To find where the band gap of RbBr (rock salt) equals 6.035 eV within 0.010 eV, we vary the biaxial strain in the (110) plane and calculate each setting with PBE0@PBE in GPAW 26.7.0. We use crystal structures that were previously relaxed with PBE. We compute this quantity only at -1.5, 0, +1.5 and +3 %.

The first run, at 0 %, gives 6.067 eV. This is too high, and a single run does not show which way to go, so we add a second run at −1.5 %, which gives 6.091 eV. Drawing a straight line through the two latest results places the target at about +2.0 %. At the nearest setting, +1.5 %, we find 5.997 eV. No setting meets the tolerance. The target of 6.035 eV lies between the results for the neighbouring settings 0 % and +1.5 %, but neither falls close enough. The closest is 0 %, with 6.067 eV, and a straight line between the two results reaches the target at about +0.7 %.

The following table collects every run in the order we carried it out.

| strain (%) | band gap (eV) |
|---|---|
| 0 | 6.067 |
| −1.5 | 6.091 |
| 1.5 | 5.997 |